Finding a crystal with a chosen minimum direct gap among crystals of space group I-4m2

We have 11 crystals of space group I-4m2 and want the one whose minimum direct gap is 0.32 eV, give or take 0.06 eV. Each candidate is calculated separately with WC in GPAW. Previous calculations have already provided the volume per atom of all candidates, as shown here:

```
candidate    volume per atom (Å³)
Zn2HgTe2Se                   28.0
AlGa2P3                      20.6
Al3AsP2                      21.3
AlGa2As3                     23.0
Zn3SeS2                      20.2
Al3Sb2As                     27.0
In3AsP2                      26.2
Sc2GeTe2Se2                  25.1
Al3P2N                       16.5
Mg2HgTe2Se                   31.2
ScTaO4                       13.1
```

For crystals of space group I-4m2, previous results suggest that the volume per atom and the minimum direct gap tend to move in opposite directions. So a candidate with a larger volume per atom is likely to have a smaller minimum direct gap.

The first candidate is AlGa2As3, and its minimum direct gap comes out at 0.77 eV. We are above the target, so I chose In3AsP2, which has a larger volume per atom (26.2 Å³). The calculation gives 0.21 eV. A straight line through the last two results puts the target at a volume per atom of about 25.6 Å³. Of the remaining candidates, Sc2GeTe2Se2 comes nearest (25.1 Å³), and it gives 0.36 eV. So this crystal is the one, found after three runs.